On the biaxial strain in its plane required for a chosen film height in Hf6TeSeS10 (single layer)

At which biaxial strain in its plane does the film height of Hf6TeSeS10 (single layer) come to 3.37 Å, within 0.01 Å? This question is addressed by PBE calculations performed with GPAW 26.7.0. The settings considered here are limited to 0, +1, +2 and +3 %.

Starting at 0 %, we obtain 3.41 Å. With the extreme setting yielding an excessive value in the first run, the remaining candidates all lie on a single side. The subsequent calculation at +2 % returns 3.34 Å.

A linear estimate from the two latest runs gives approximately +1.1 %. Running at the nearest available setting, +1 %, yields 3.37 Å. The target is reproduced within the tolerance, and the search terminates at this point.

The runs described above are listed below in the order in which they were carried out.

```
strain (%)  height (Å)
0                 3.41
2                 3.34
1                 3.37
```